At what biaxial strain in the (001) plane does the density of Hf2Ti2CN3 (Cm) come to 9.711 g/cm³ (within 0.020 g/cm³)? To find out, we ran PBE calculations in VASP. Only a fixed set of settings is available for runs, namely -0.8, 0, +0.8 and +1.6 %.

The first result, at 0 %, is 9.668 g/cm³.

So far the result is too low. The physics helps here: stretching a crystal usually lowers its density. Following that, we go to -0.8 %, which gives 9.779 g/cm³. No setting hits the target here. -0.8 % and 0 % sit next to each other and their results bracket 9.711 g/cm³, yet both miss the tolerance. The nearest one is 0 %, at 9.668 g/cm³, and interpolating linearly between them puts the target at roughly -0.31 %.